## Finding the biaxial strain in the (100) plane that gives Cr3B4 (Immm) a target volume per atom

For Cr3B4 (Immm), I searched for the biaxial strain in the (100) plane that brings the volume per atom to 8.26 Å³ ± 0.02 Å³. All runs used PBEsol in VASP 6.6.1. Calculations can be carried out at 0, +1.5, +3 and +4.5 % and at no other setting.

I began with a run at 0 %, which gave 7.78 Å³.

The last value was too low. Because stretching a crystal usually gives it more volume, I chose +3 % for the next run, and it gave 8.10 Å³.

A straight line through the last two runs reaches the target at about +4.5 %. The nearest available setting is +4.5 %, which gave 8.26 Å³.

The result lies within the tolerance of the target, so no further runs are needed.